# Which of the crystals that contain bismuth meets a target minimum direct gap?

This study searches 11 crystals that contain bismuth for a minimum direct gap of 1.48 eV within 0.10 eV. Each candidate is evaluated in turn with r2SCAN as implemented in VASP. The calculations employ structures relaxed in advance with PBE+D3(BJ). The table below lists the previously known mean atomic mass of each candidate.

| candidate | structure | mean atomic mass (u) |
|---|---|---|
| BiSbTe2Se | Cm | 132.98 |
| Bi2TeSeS | R3m | 131.32 |
| Nb2PbBi2O9 | I4/mmm | 68.21 |
| LaBiS2O | P4/nmm | 85.60 |
| BiSbSe3 | P2_1/m | 113.53 |
| BiTeCl | P6_3mc | 124.01 |
| Bi4Te4SeS | C2/m | 145.74 |
| AlBiO3 | R3m | 56.79 |
| Bi2Te2S | R-3m | 141.04 |
| HgBiO2 | C2/m | 110.39 |
| TaBiF8 | Cmmm | 54.19 |

The choice of candidates is guided by the observation, from earlier results for crystals that contain bismuth, that a higher mean atomic mass tends to coincide with a smaller minimum direct gap.

1. For the first candidate, TaBiF8, the calculated minimum direct gap is 3.47 eV.
2. The result is above the target, so HgBiO2, with a higher mean atomic mass of 110.39 u, is calculated next and gives 1.41 eV.

This crystal therefore meets the criterion of 1.48 eV, and the search concludes after two runs.